**Finding the biaxial strain in the (001) plane that gives Ga2O3 (C2/m) a wanted minimum direct gap**

We want the minimum direct gap of Ga2O3 (C2/m) to come to 2.402 eV, within 0.030 eV, by changing the biaxial strain in the (001) plane. Calculations with PBEsol in Quantum ESPRESSO show when it does. Only the settings -1.2, 0, +1.2 and +2.4 % are available for runs.

At 0 %, the first result is 2.257 eV. We are too low, and a single run says nothing about the direction. So we also run at +1.2 %, which gives 2.081 eV. A straight line through the last two runs reaches the target at about −1.0 %. The nearest available setting is −1.2 %, which gives 2.405 eV. That is close enough to the target of 2.402 eV, and we are done after three runs.

Here are all the runs from this text, in the order they were carried out.

```
strain (%),minimum direct gap (eV)
0,2.257
1.2,2.081
-1.2,2.405
```